## Finding the biaxial strain in the (11-20) plane for a target mean nearest-neighbour distance in Ga5InN6 (R3)

The question is at which biaxial strain in the (11-20) plane the mean nearest-neighbour distance of Ga5InN6 (R3) reaches 1.993 Å, within 0.001 Å. Calculations with PET-OMat-S in UPET answer it. The only settings that can be computed are -0.8, 0, +0.8 and +1.6 %.

We begin with a run at 0 %. This gives 1.984 Å. The last value was too low. It is known that stretching a crystal usually moves its atoms apart. We therefore try +1.6 %. With this setting the result is 1.993 Å. That meets the target of 1.993 Å. No further runs are needed.